We now use the unnamed code and PBE to find out at what biaxial strain in the (0001) plane the volume per atom of MoSiC2 (P3m1) comes to 12.16 Å³, allowing a tolerance of 0.02 Å³. You cannot pick any setting you like, though. A run can be carried out at 0, +0.8, +1.6 and +2.4 % only.

The first run, at 0 %, gives 11.73 Å³. With the value currently too low, we can use the fact that stretching a crystal usually gives it more volume. This points us to +1.6 %, which gives 12.01 Å³.

Using a linear estimate based on the last two runs, the target should lie at about +2.46 %. We try +2.4 %, the nearest available setting, which gives 12.15 Å³. That is close enough to the target of 12.16 Å³, and we can stop.